The question here is which of 11 crystals of three elements has a Debye temperature of 373 K, within 20 K. The Debye temperature is calculated for one candidate at a time with optB88-vdW in SIESTA 5.4.2. The following table gives the mean nearest-neighbour distance of the candidates, taken from calculations made earlier.

```json
[
  {"candidate": "ZnCdO2", "structure": "P4/mmm", "mean nearest-neighbour distance (Å)": 2.27},
  {"candidate": "Mg3Se2S", "structure": "I-4m2", "mean nearest-neighbour distance (Å)": 2.54},
  {"candidate": "Mg4Se3S", "structure": "Pm-3m", "mean nearest-neighbour distance (Å)": 2.73},
  {"candidate": "TiCo2Sn", "structure": "Heusler", "mean nearest-neighbour distance (Å)": 2.64},
  {"candidate": "TiTaN2", "structure": "Imm2", "mean nearest-neighbour distance (Å)": 2.19},
  {"candidate": "Li2AgI3", "structure": "Cmc2_1", "mean nearest-neighbour distance (Å)": 2.79},
  {"candidate": "InAlN2", "structure": "P-4m2", "mean nearest-neighbour distance (Å)": 2.00},
  {"candidate": "CdSnP2", "structure": "I-42d", "mean nearest-neighbour distance (Å)": 2.58},
  {"candidate": "HfSO", "structure": "P2_13", "mean nearest-neighbour distance (Å)": 2.25},
  {"candidate": "Al4PN3", "structure": "Cm", "mean nearest-neighbour distance (Å)": 1.98},
  {"candidate": "AlBP2", "structure": "R3m", "mean nearest-neighbour distance (Å)": 2.11}
]
```

For crystals of three elements, a larger mean nearest-neighbour distance has mostly been found together with a lower Debye temperature in earlier results. The search uses this to decide which candidate to calculate next.

The first calculation, for Al4PN3, yields 747 K.

Since the result lies above the target, a crystal with a larger mean nearest-neighbour distance is taken next: Mg3Se2S, at 2.54 Å, which gives 285 K.

With the last result too low, HfSO is chosen next for its smaller mean nearest-neighbour distance of 2.25 Å. Its calculation gives 363 K.

This crystal satisfies the target within the tolerance, which ends the search after three runs.